Tuning the density of SiO2 (I-42d) by pressure

This memo reports a search for the pressure at which SiO2 (I-42d) has a density of 2.36 g/cm³, to within 0.03 g/cm³. All runs use PBE in Quantum ESPRESSO 7.5. Only the following settings can be checked: 0, 2.5, 5 and 7.5 GPa.

A first calculation at 0 GPa returns 2.14 g/cm³. At this stage the value is too low. Given that pressure raises the density, 2.5 GPa is the setting to try. It returns 2.35 g/cm³. The result meets the target (2.36 g/cm³) within tolerance. Search complete.